### Biaxial strain in the (110) plane required for a target mean nearest-neighbour distance in PbO2 (rutile)

The question considered is which biaxial strain in the (110) plane brings the mean nearest-neighbour distance of PbO2 (rutile) to 2.158 Å, with a tolerance of 0.001 Å. It is answered by LDA calculations in VASP 6.6.1. Calculations are available only at the following settings: -0.5, 0, +0.5 and +1 %.

A first calculation at 0 % gives 2.149 Å. As stretching a crystal usually moves its atoms apart, and the value obtained so far was too low, the search continued with +0.5 %. The result was 2.153 Å. A linear estimate from the last two results places the target near +1.12 %. The closest setting, +1 %, gives 2.158 Å. The search therefore ends, having required three runs in total.

The table below summarises the runs described above, listed in the sequence in which they were made.

\begin{tabular}{lr}
\hline
strain (\%) & mean nearest-neighbour distance (Å) \\
\hline
0 & 2.149 \\
0.5 & 2.153 \\
1 & 2.158 \\
\hline
\end{tabular}